We search for the biaxial strain in the (100) plane at which the volume per atom of Sc3AlN4 (Pmmm) reaches 10.42 Å³ within 0.02 Å³, computing each run with PBEsol in VASP. The setup permits runs at -0.75, 0, +0.75 and +1.5 %. No intermediate or further settings enter the calculation.

Starting at 0 %, we find 10.55 Å³. The current value is too high. Since stretching a crystal usually gives it more volume, the search moves to -0.75 %, which gives 10.43 Å³. With this result inside the tolerance around the target of 10.42 Å³, the search concludes after two runs.